## Biaxial strain in the (0001) plane and the volume per atom of Ba2LaTaO6 (R-3)

The aim was to find the biaxial strain in the (0001) plane at which the volume per atom of Ba2LaTaO6 (R-3) reached 15.77 Å³, within 0.02 Å³. Each run was an r2SCAN+D3(BJ)-ATM calculation in the unnamed code. Runs were possible only at -3, -2, -1 and 0 %.

At −2 %, the first result was 15.83 Å³.

At this point the result was too high. It is known that stretching a crystal usually gives it more volume, so the search moved to −3 %. This gave 15.76 Å³.

Since this lay within the tolerance, the search was complete.

Interpolated between the runs, the setting for exactly 15.77 Å³ was about −2.86 %.